Matching a required minimum direct gap within crystals of space group P3m1 that contain sulfur

Which of 11 crystals of space group P3m1 that contain sulfur has a minimum direct gap of 1.3 eV, within 0.1 eV? The minimum direct gap is calculated with PBE in CP2K for one candidate at a time. Before these calculations, all structures were relaxed with PBEsol.

The following table gives the known mean atomic mass of every candidate.

```
candidate	mean atomic mass (u)
Mg2Zn2SeS3	44
Pb3TeSeS	143
AlAgS2	50
ZnCd2Te2S	96
Zn3CdS4	55
Zn4SeS3	55
MgZn5S6	45
Zn6Cd2Se3S5	63
Hg2Pb2SeS3	124
Zn2Sn2SeS3	68
Zn2CdS3	57
```

For crystals of space group P3m1 that contain sulfur, earlier results indicate that the mean atomic mass and the minimum direct gap mostly move in opposite directions: a higher mean atomic mass tends to accompany a smaller value of minimum direct gap. The choice of candidates follows this.

Starting with Zn4SeS3, the minimum direct gap is found to be 1.6 eV. To bring the value down, the next candidate is Zn2Sn2SeS3, with a higher mean atomic mass of 68 u. Its result is 1.3 eV. This crystal matches the target 1.3 eV, so the search stops here after two runs.